For Zr3TiNb2N6 (Pm) we are looking for the strain along [100] under uniaxial stress that gives a density of 7.212 g/cm³, with a tolerance of 0.005 g/cm³. The calculations use PBE in VASP. The list of possible settings is short: 0, +1, +2 and +3 %. Nothing outside that list can be run.

We begin at 0 %, which gives 7.246 g/cm³. The value so far is too high. We know that stretching a crystal usually lowers its density, so the next setting should be on the side this points to. That is +1 %, and it gives 7.213 g/cm³. That is within the tolerance, and the search stops after two runs.